Search among crystals of two elements for a set basal-plane product of resistivity and mean free path

Task: find which of 14 crystals of two elements has a basal-plane product of resistivity and mean free path of 13.87 ×10⁻¹⁶ Ω m², within 0.40 ×10⁻¹⁶ Ω m². The basal-plane product of resistivity and mean free path is calculated for one candidate at a time, with PBE in VASP 6.6.1.

From earlier calculations, the volume per atom of every candidate is known. It is listed below.

```
candidate         volume per atom (Å³)
CuIr (WC type)                  13.558
LuPd2 (I4/mmm)                  18.635
YGa2 (P6/mmm)                   21.154
AgAu (P4/mmm)                   17.829
VB2 (P6/mmm)                     7.849
PdSb (NiAs type)                21.127
NiAg3 (I4/mmm)                  16.007
CoTc (P4/mmm)                   12.331
LaAl4 (I4/mmm)                  21.315
LaC2 (I4/mmm)                   17.082
Ti5Al (P-62m)                   16.944
Ti2Cd (I4/mmm)                  18.452
Al3Ag (P4/mmm)                  16.769
CuRh (NiAs type)                13.276
```

For crystals of two elements, earlier results show a trend: those with a larger volume per atom mostly have a larger basal-plane product of resistivity and mean free path. The search uses this.

First candidate: VB2. Its basal-plane product of resistivity and mean free path is 7.78 ×10⁻¹⁶ Ω m². Below target. Next candidate: CuRh, whose volume per atom is larger at 13.276 Å³. Result: 5.42 ×10⁻¹⁶ Ω m². For CuRh the result moved away from the target. The volume per atom is a rough guide only. We continue. To bring the value up I take PdSb, whose volume per atom of 21.127 Å³ is larger. It yields 10.06 ×10⁻¹⁶ Ω m². Too low. Next is a crystal with a larger volume per atom: LaAl4, at 21.315 Å³. It gives 14.58 ×10⁻¹⁶ Ω m². Too high. Next is a crystal with a smaller volume per atom: YGa2, at 21.154 Å³. It gives 13.70 ×10⁻¹⁶ Ω m². This crystal fits the target 13.87 ×10⁻¹⁶ Ω m². The search ends here, after five runs.